The strain along [001] under uniaxial stress at which the minimum direct gap of Si3Ge3N8 (Pm) reaches 3.33 eV, within 0.01 eV, was determined by calculations with PBEsol in VASP 6.6.1. The answer has to be looked for among -1, -0.5, 0, +0.5 and +1 %, since runs are possible at these settings only.

A value of 3.36 eV was obtained from the first run, at -1 %.
Since the first run already used an extreme setting and its value came out too high, the search could only continue in one direction. The next run was made at 0 %, which gave 3.33 eV.
The tolerance is met by this value, so the search was concluded.